This part of the data set records a search for the pressure that brings the density of Ni3Sn (Fm-3m) to 10.519 g/cm³, to within 0.040 g/cm³, using calculations with PBEsol in GPAW. Because runs are possible only at 0, 4, 8 and 16 GPa, any setting outside this list lies beyond what the data set can address.

A first calculation at 8 GPa returns 10.192 g/cm³. The value so far was too low, and since pressure raises the density, the search moved to 16 GPa, which gave 10.531 g/cm³. The result falls within the tolerance around the target 10.519 g/cm³, which ended the search after two runs. By interpolation between the calculated points, the value would be exactly 10.519 g/cm³ at about 15.72 GPa.